Setting biaxial strain in the (0001) plane for a target in-plane stress in InAlN2 (P3m1)

This entry seeks the biaxial strain in the (0001) plane at which InAlN2 (P3m1) has an in-plane stress of 5.7 GPa. A deviation of 0.7 GPa is accepted. The runs use LDA in CP2K 2026.2. Each run must use one of the settings -2, -1, +1 and +2 %.

Run one is at -1 %. It gives -3.4 GPa. It is known that more stretching needs more tensile stress. The value reached so far is too low. The next run therefore uses +1 %. Its result is 3.2 GPa. Drawing a straight line through the last two results gives about +1.8 %. The closest setting available is +2 %. It yields 6.1 GPa. This lies within the tolerance, and the search ends.

The runs are summarized below. The rows follow the sequence of calculations.

```
strain (%),in-plane stress (GPa)
-1,-3.4
1,3.2
2,6.1
```